We seek the biaxial strain in the (111) plane at which BaS (rock salt) attains a strain normal to the plane of −0.655 %, within 0.100 %, using revPBE calculations in ABINIT. Calculations are, however, available only at -1.5, -0.75, +0.75 and +1.5 %, so the answer must be drawn from these settings alone.

At +1.5 %, the calculation yields −1.198 %. It is known that a crystal that is stretched in a plane usually gets thinner across it. As the result obtained so far is too low, the search moves accordingly to +0.75 %, where the value is −0.595 %. With −0.595 % at +0.75 %, the target of −0.655 % is met, after two runs.